# Target maximum zone-centre phonon frequency without LO shift within crystals of three elements

Target: a maximum zone-centre phonon frequency without LO shift of 721 cm⁻¹, within 20 cm⁻¹, among 12 crystals of three elements. Candidates are run one by one with PBEsol in the unnamed code. The table lists the bulk modulus of every candidate, taken from earlier calculations.

\begin{tabular}{lr}
\hline
candidate & bulk modulus (GPa) \\
\hline
In7AsP6 (Cm) & 65 \\
WMoB (P3m1) & 287 \\
VW3N4 (P-6m2) & 390 \\
Li3BiTe3 (R3c) & 19 \\
Ti3Pb2O8 (C2/m) & 95 \\
HfSiC2 (P6\_3mc) & 172 \\
ScTaC2 (R-3m) & 248 \\
Ti3Al2Mo (P-3m1) & 147 \\
In5Sb2P3 (Imm2) & 55 \\
Sc3InN4 (R-3m) & 205 \\
ZrHf3N4 (P4/mmm) & 281 \\
LaFe2As2 (I4/mmm) & 115 \\
\hline
\end{tabular}

Earlier results show a pattern for crystals of three elements. Those with a higher bulk modulus mostly also have a higher maximum zone-centre phonon frequency without LO shift, which guides the next pick.

For Li3BiTe3, the first candidate, the result is 359 cm⁻¹. Below the target. A higher bulk modulus is tried with Sc3InN4 (205 GPa), which gives 634 cm⁻¹. The last two results, on a straight line, call for a bulk modulus near 264 GPa. ScTaC2 comes closest with 248 GPa and gives 715 cm⁻¹. The match to 721 cm⁻¹ identifies this crystal as the one sought. Three runs were made in all.